# Finding the strain along [0001] under uniaxial stress that gives NiMoP2 (P6_3/mmc) a chosen volume per atom

For NiMoP2 (P6_3/mmc), we search for the strain along [0001] under uniaxial stress that brings the volume per atom to 13.128 Å³, accepting any result within 0.007 Å³. All runs use PBEsol in SIESTA 5.4.2. Runs are available at -1.2, 0, +1.2 and +2.4 % and at no other settings.

Starting at 0 %, we get a result of 13.188 Å³.

The value obtained so far is too high. Since stretching a crystal usually gives it more volume, the next run uses −1.2 %, which gives 13.128 Å³. With this result inside the tolerance, we stop after two runs.